Exercise: which of 11 sheets that contain tellurium has an energy above the bulk of 0.249 J/m², within 0.007 J/m²? The energy above the bulk is calculated one candidate at a time with LDA in GPAW. The mean nearest-neighbour distance of each candidate is known from earlier calculations and is listed below.

\begin{tabular}{lrr}
\hline
candidate & form & mean nearest-neighbour distance (Å) \\
\hline
Ga2TeSe & 2 layers & 2.48 \\
GaTe & 3 layers & 2.52 \\
MoTeSe & 2 layers & 2.57 \\
HfTeSe & 2 layers & 2.70 \\
GaInTeSe & 3 layers & 2.60 \\
Cr2SiGeTe6 & single layer & 2.53 \\
ZrTe2 & 3 layers & 2.85 \\
WTeS & single layer & 2.49 \\
BiSbTe2S & single layer & 2.89 \\
TaTeS & 5 layers & 2.55 \\
BiSbTe3 & single layer & 3.01 \\
\hline
\end{tabular}

Among sheets that contain tellurium, a larger mean nearest-neighbour distance mostly goes with a higher energy above the bulk, according to earlier results. The search uses this rule.

For GaInTeSe, the first candidate, the calculation gives 0.164 J/m². The result is below target, so a larger mean nearest-neighbour distance is called for. ZrTe2 has 2.85 Å and comes out at 0.379 J/m². Linear estimate from the last two points: a mean nearest-neighbour distance of about 2.70 Å. The closest remaining candidate is HfTeSe, at 2.70 Å, which gives 0.246 J/m². This crystal is the one sought, and the search ends.